Here the target is a mean nearest-neighbour distance of 2.458 Å for Ga4SbAs2P (P-42m), within 0.002 Å, and the quantity we vary is the biaxial strain in the (001) plane. Calculations are done with PET-OMAD-S in UPET 0.3.1. Keep in mind that calculations are available only at 0, +1, +2 and +3 %, so the answer has to be one of these settings.

A first run at 0 % gives 2.439 Å.

So far the result is too low. Recall that stretching a crystal usually moves its atoms apart. Following that, we try +2 % next and obtain 2.455 Å.

The last step went the right way but not far enough, so we go further, to +3 %. This gives 2.463 Å.

Between +2 % and +3 % there is no further setting to try, and neither of them is within the tolerance of the target, which lies between their results. The best we can report is +2 %, giving 2.455 Å. If we draw a straight line between the two results, it crosses 2.458 Å near +2.4 %.